## Search over biaxial strain in its plane for a target minimum direct gap in WMoS4 (single layer)

The question here is at which biaxial strain in its plane the minimum direct gap of WMoS4 (single layer) reaches 1.76 eV, within 0.02 eV. We answer it with calculations using rev-vdW-DF2 in CP2K. Calculations are available only at the following settings: -1.5, 0, +1.5 and +3 %.

A first calculation at -1.5 % yields 1.83 eV. The first run was made at an extreme setting, and the result was above the target. Only one side of the range is left to try. With 0 % the value is 1.76 eV. The result lies within the tolerance, and no further runs are needed.